## Searching crystals of space group P-1 for a chosen transverse speed of sound

Using PET-OMAD-S in UPET 0.3.1, we calculate the transverse speed of sound of 12 crystals of space group P-1 one at a time until one reaches 2.8 km/s, within 0.1 km/s. We already know the mean nearest-neighbour distance of each candidate from previous calculations. The values are as follows.

```
candidate  mean nearest-neighbour distance (Å)
ZrHfPb4                                 3.0654
MgWH2O5                                 1.5442
RhSb2Se8                                2.5394
TaVS5                                   2.2687
Rh2SbSe8                                2.4968
La3GeI5                                 3.0253
ZrHfSi4                                 2.5568
V2AlGaO8                                1.7902
CuIr                                    2.4249
La3SiI5                                 2.9907
RuSb4                                   2.6220
ScV2GaO8                                1.8028
```

The choice follows a trend seen in earlier results for crystals of space group P-1. Those with a larger mean nearest-neighbour distance mostly have a lower transverse speed of sound.

We begin the search with V2AlGaO8 and obtain 4.3 km/s.

Since the value lies above the target, we move to a larger mean nearest-neighbour distance and take Rh2SbSe8, at 2.4968 Å. It yields 2.1 km/s.

Linear estimate: a mean nearest-neighbour distance of about 2.2720 Å. Among the remaining crystals, TaVS5 (2.2687 Å) comes nearest, and its result is 2.8 km/s.

So this is the crystal we want. The search takes three runs in total.